### Electronic permittivity of ZnSiAs2 (I-42d) as a function of pressure

The aim is to find the pressure at which the electronic permittivity of ZnSiAs2 (I-42d) equals 10.990 to within 0.008. Calculations were performed with r2SCAN in the unnamed plane-wave code. The computed settings are restricted to 0, 0.5, 1, 1.5 and 2 GPa.

The initial calculation at 1.5 GPa yields 10.864. The result lies below the target. A second run at 2 GPa, needed to establish the direction, gives 10.826. Drawing a straight line through the last two points places the target at about -0.16 GPa. The run at 0 GPa, the nearest available setting, gives 10.991. This is within the tolerance, and the search ends after three runs.